## Finding the pressure at which MoC (WC type) reaches a wanted lattice parameter a

Using VASP 6.6.1 with PBEsol, we search for the pressure at which the lattice parameter a of MoC (WC type) equals 2.866 Å, allowing 0.001 Å. Runs can be performed at 0, 2.5, 5 and 10 GPa, but not at any intermediate setting.

Our first run is at 0 GPa and gives 2.893 Å. Because pressure usually shortens the lattice parameters, a value that is too high points toward 2.5 GPa. That run gives 2.886 Å. By a linear estimate the target lies near 9.6 GPa. The nearest setting we can use is 10 GPa, which gives 2.866 Å. That result meets the target of 2.866 Å within the tolerance, and we stop after three runs.